### Biaxial strain in the (111) plane as a route to a target minimum direct gap in SrTe (rock salt)

Task: find the biaxial strain in the (111) plane that gives SrTe (rock salt) a minimum direct gap of 3.61 eV, within 0.01 eV. The answer comes from G0W0@PBE calculations done in ABINIT. The structures come from an earlier relaxation with PBEsol. Runs can only be done at 0, +1.2, +2.4 and +3.6 %.

The first run, at 0 %, gives 3.67 eV. An end setting was tried first, and the value it gave lies above the target. The remaining candidates are therefore all on one side. +1.2 % is next and yields 3.64 eV. A straight line through the last two runs reaches the target at about +2.4 %. The nearest available setting is +2.4 %, which gives 3.60 eV. This is within the tolerance. The search is complete.